### Finding the thickness of a film with (11-20) faces that gives Na2BrCl (R-3m) the ionisation energy we want

Our task is to find the thickness of a film with (11-20) faces at which Na2BrCl (R-3m) has an ionisation energy of 6.277 eV, within 0.010 eV. We shall do this by running LDA calculations in the unnamed plane-wave code. Each calculation has to use one of the settings listed here: 4, 8, 11.9 and 15.9 Å.

A first run at 4 Å returns 6.426 eV.
Our first run sat at one end of the range of settings, and the value it gave was too high. The only way forward is towards the other end, so we try 8 Å next and obtain 6.272 eV.
This is within the tolerance, so the search ends here.